Calculations with PBEsol (unnamed code) were used to establish which share of Cu replaced by Ni brings the transverse speed of sound of Cu (fcc) to 3.44 km/s, with a tolerance of 0.05 km/s. At 25, 50, 75 and 100 %, and at no other setting, runs could be performed.

A value of 2.55 km/s is obtained in the first run, at 25 %. The first run was made at one end of the available range, and its result was too low. Only settings on one side of it therefore remain, and the next run uses 50 %, which gives 2.76 km/s. The last step went in the right direction but not far enough, so the next run is at 75 %, which gives 3.12 km/s. The linear estimate based on the last two runs is about 97 %. Running at the nearest available setting, 100 %, yields 3.45 km/s. This lies within the tolerance, so the search ends here.

The table below collects every run from the preceding text, in the order of execution.

```
share replaced (%)  transverse speed of sound (km/s)
25                                              2.55
50                                              2.76
75                                              3.12
100                                             3.45
```